# The biaxial strain in the (001) plane that gives HfTiPb2O6 (I4/m) a chosen strain normal to the plane

Here, PBE calculations in CP2K locate the biaxial strain in the (001) plane that gives HfTiPb2O6 (I4/m) a strain normal to the plane of -1.19 % to within 0.10 %. Runs are possible at -1.6, -0.8, +0.8 and +1.6 % only.

The search begins at -0.8 %, which yields 0.68 %.

So far the result is too high, and a crystal that is stretched in a plane usually gets thinner across it. The next run therefore uses +1.6 % and yields -1.20 %.

With this result inside the tolerance, the search concludes after two runs.